Which thickness of a film with (110) faces gives RbH (rock salt) a minimum direct gap of 2.717 eV, within 0.008 eV? To find out, we ran PBE calculations in FLEUR at several settings. Structural relaxation had been done separately, with PBEsol, prior to the calculations reported here. The calculations are restricted to the following settings: 4.2, 8.4, 12.6 and 16.8 Å.

The first run, at 12.6 Å, gives 2.672 eV.

Because the value lies below the target and the direction is not yet known, we add a run at 8.4 Å. It yields 2.715 eV. Since this matches the target of 2.717 eV within the tolerance, no further runs are needed.